The question is which of 14 crystals that contain zirconium has a mean nearest-neighbour distance of 2.0308 Å, within 0.0300 Å. I calculated the mean nearest-neighbour distance for one candidate at a time, with PBEsol in VASP 6.6.1. For all candidates, the mean atomic mass is known beforehand:

```
candidate            mean atomic mass (u)
ZrHfTiSiSe8 (I-4)                   81.45
ZrSi3O8 (P-4m2)                     25.29
ZrHf2TiO8 (I-42m)                   52.01
Sc4ZrHfO10 (Amm2)                   38.10
Zr4CN3 (C2/m)                       52.37
ZrHf5C2N4 (P-3m1)                   88.64
Zr3NbC4 (R-3m)                      51.83
Sr3ZrHf2O9 (Cmmm)                   57.00
Zr5Hf2N7 (C2/m)                     65.08
Zr3Hf3CN5 (P2/m)                    74.27
ZrSiGeN4 (Pm)                       35.42
ZrTi3 (Cu3Au type)                  58.71
ZrTaMoSi6 (P2)                      59.63
Zr3Ta3NiGe2 (P-62m)                113.39
```

Among crystals that contain zirconium, a higher mean atomic mass mostly goes with a larger mean nearest-neighbour distance. That is what earlier results show. It guided my choice here.

I started with Zr5Hf2N7, which gives 2.2470 Å.

Too high, so I picked Zr3NbC4, whose mean atomic mass is lower at 51.83 u. Its result is 2.2932 Å.

The rule of thumb doesn't hold for Zr3NbC4. Its result moved away from the target, so mean atomic mass is not the whole story. Since the value is too high, the next candidate should have a lower mean atomic mass. ZrSiGeN4 (35.42 u) is chosen and gives 1.8257 Å.

From the last two runs, a linear estimate gives a mean atomic mass of roughly 42.62 u. Sc4ZrHfO10 has 38.10 u, the nearest of those left. The result is 2.0358 Å.

That settles it, after four runs in total.